Target: a uniaxial stress of -0.72 GPa for CeSi (Pnma), within 0.10 GPa. Setting: strain along [010] under uniaxial stress. Method: PBEsol in VASP 6.6.1. Calculations are available only at -1.6, -0.8, +0.8 and +1.6 %.

We start at +0.8 %. This gives 0.71 GPa.

Because more stretching needs more tensile stress, a result that is too high points to -0.8 %. That setting gives -0.74 GPa. This is within the tolerance of the target, so the search stops.